# Tuning the lattice parameter c of NaLuTi2O6 (Amm2) by pressure

Using CHGNet 0.3.0 in the chgnet package, we look for the pressure at which the lattice parameter c of NaLuTi2O6 (Amm2) comes to 5.5116 Å, with a tolerance of 0.0100 Å. The calculations are possible at 0, 2.5, 5 and 7.5 GPa and at no other setting.

The first run, at 0 GPa, gives 5.7413 Å.

The current value is too high, and pressure usually shortens the lattice parameters. The next setting is therefore 5 GPa. It returns 5.5687 Å.

A straight line through the last two runs reaches the target at about 6.7 GPa. The nearest available setting is 7.5 GPa, which gives 5.5101 Å.

This lies within the tolerance of the target, so the search ends after three runs.

Here are all the runs described above, listed from first to last:

| pressure (GPa) | c (Å) |
|---|---|
| 0 | 5.7413 |
| 5 | 5.5687 |
| 7.5 | 5.5101 |